Finding the biaxial strain in the (100) plane that gives IrRu3 (Imm2) a chosen in-plane stress

Our goal: tune the biaxial strain in the (100) plane until the in-plane stress of IrRu3 (Imm2) comes to 6.579 GPa, to within 1.000 GPa. Each run is a PBEsol calculation done in VASP. Keep in mind that runs are possible only at -1.6, -0.8, +0.8 and +1.6 %, and at no other setting.

Starting at +1.6 %, we get 11.395 GPa. The value so far is too high. We know that more stretching needs more tensile stress, so the next setting should be on the side this points to. That is -0.8 %, and it gives -6.262 GPa. A straight line through the two most recent points crosses the target at about +0.95 %. Running at the nearest setting, +0.8 %, gives 5.894 GPa. This is close enough to 6.579 GPa, and we can stop after three runs.